The question was at which biaxial strain in the (0001) plane W3MoS8 (P-6m2) would have an electronic permittivity of 11.854, to within 0.005. Calculations with PBE+D3(BJ) in the unnamed plane-wave code were used to answer it. We were able to run the calculations at -2.25, -1.5, -0.75 and 0 % and at no other settings.

At 0 %, the first calculation gave 11.919. With the first result too high at the outermost setting, only one direction was left to search. I then ran −1.5 %, and it gave 11.823. A straight line through the last two runs reached the target at about −1.02 %. The nearest available setting was −0.75 %, which gave 11.856. The result was within the tolerance, and the search ended here after three runs.